## In3Ni2Au (Cccm): finding the pressure for a given lattice parameter b

For In3Ni2Au (Cccm), which pressure gives a lattice parameter b of 9.4961 Å, within 0.0100 Å? Each run is a PBE calculation in SIESTA. Runs can be made only at 0, 2.5, 5 and 7.5 GPa. Settings in between cannot be run.

A first calculation at 0 GPa yields 9.6317 Å.

Because pressure usually shortens the lattice parameters and the current value is too high, the next setting to try is 5 GPa. This yields 9.4991 Å.

That meets the tolerance, and the search stops after two runs.